Screening crystals of space group Imm2 that contain phosphorus by shear modulus

The goal is a shear modulus of 39 GPa, within 1 GPa. There are 8 crystals of space group Imm2 that contain phosphorus to choose from, and each is calculated with PET-OMat-S in UPET only when needed. Known from earlier calculations, the volume per atom of each candidate is given in the following table.

```
candidate   volume per atom (Å³)
TaVAsP                     15.67
AlIn4As4P                  27.59
GaIn4Bi2P3                 30.22
Ga5P4N                     18.77
GaIn4P5                    25.24
GaIn4As2P3                 26.50
GaIn4Sb2P3                 28.98
AlGa2Sb2P                  26.72
```

For crystals of space group Imm2 that contain phosphorus, the volume per atom and the shear modulus mostly move in opposite directions in earlier results, with a larger volume per atom going with a lower shear modulus. The choice below follows this. The first candidate is GaIn4As2P3, with a shear modulus of 31 GPa. That is too low, so the next candidate should have a smaller volume per atom: GaIn4P5, with 25.24 Å³. It gives 34 GPa. With the value below the target, Ga5P4N is chosen for its smaller volume per atom of 18.77 Å³. It yields 55 GPa. Here the search comes to an end without finding a suitable crystal. Based on the results and on the rule used to choose candidates, a volume per atom between 18.77 Å³ and 25.24 Å³ would be needed, but none of the untried candidates has one. For reference, the closest result was for GaIn4P5, at 34 GPa.